Which of 16 crystals of three elements has a maximum zone-centre phonon frequency without LO shift of 355.62 cm⁻¹, within 20.00 cm⁻¹? The maximum zone-centre phonon frequency without LO shift is calculated for one candidate at a time with PBE in CP2K 2026.2.

Previously calculated mean nearest-neighbour distance for each candidate:

| candidate | structure | mean nearest-neighbour distance (Å) |
|---|---|---|
| YScN2 | P4/mmm | 2.36 |
| ZnGeN2 | R3m | 1.90 |
| Ca4AlBi | P4mm | 3.24 |
| Al4AsP3 | R3m | 2.40 |
| Al3SbAs2 | P3m1 | 2.51 |
| SiGePb2 | C2/m | 2.64 |
| NiAuSi4 | P4/mmm | 2.42 |
| ZnCdTe2 | P3m1 | 2.74 |
| Ba3BiN | P6_3/mmc | 2.97 |
| GaCuSe2 | I-42d | 2.45 |
| HfTiGe2 | R-3m | 2.64 |
| BPO4 | I-4 | 1.49 |
| Tl5ICl4 | P4/mmm | 3.31 |
| HfTaC2 | P-3m1 | 2.30 |
| ZrCoBi | half-Heusler | 2.71 |
| TiTaC2 | P4/mmm | 2.20 |

Trend from earlier results, limited to crystals of three elements: larger mean nearest-neighbour distance, mostly lower maximum zone-centre phonon frequency without LO shift. Candidates are picked accordingly.

First calculated: ZrCoBi, at 207.36 cm⁻¹. Since the value is below the target, a candidate with a smaller mean nearest-neighbour distance follows: NiAuSi4, at 2.42 Å. Result: 335.87 cm⁻¹. It matches the target of 355.62 cm⁻¹. Search complete after two runs.